# Finding a crystal with a given density among crystals of space group I4_1/amd that contain oxygen

Our task is to find, among 8 crystals of space group I4_1/amd that contain oxygen, a crystal with a density of 10.486 g/cm³, within 0.200 g/cm³. Each candidate is calculated in turn with PBE, using VASP. The mean atomic mass of each candidate is known beforehand and is listed below.

```
candidate	mean atomic mass (u)
SiO2	20
Tb2GeO	102
Zn2O	49
Gd2O	110
Pb2O	143
HfO2	70
La2O	98
ZrSiO4	31
```

Within crystals of space group I4_1/amd that contain oxygen, earlier results show that a higher density is mostly found together with a higher mean atomic mass, and we let this guide the choice.

Our first choice is ZrSiO4, for which we obtain 4.534 g/cm³. To raise the result, a candidate with a higher mean atomic mass is selected: Pb2O (143 u), giving 10.499 g/cm³. The result lies close enough to the target of 10.486 g/cm³, and this crystal is therefore the one sought.